**Determination of the strain along a shortest lattice vector under uniaxial stress at which GeSnO2 (single layer) attains a given minimum direct gap**

The question to be answered is at which strain along a shortest lattice vector under uniaxial stress the minimum direct gap of GeSnO2 (single layer) reaches 3.181 eV, within 0.006 eV. It is answered by calculations with PBEsol in Quantum ESPRESSO 7.5. All structures used here had been relaxed beforehand, with PBE. Only a limited set of settings is available for the calculations, namely -1.2, 0, +1.2 and +2.4 %.

The first run, at 0 %, gives 3.128 eV. A value below the target is obtained, and a second point is needed to see the trend. At −1.2 %, the result is 3.184 eV. This is within the tolerance, and the search is ended. From interpolation between the runs, the setting for exactly 3.181 eV is estimated to be about −1.14 %.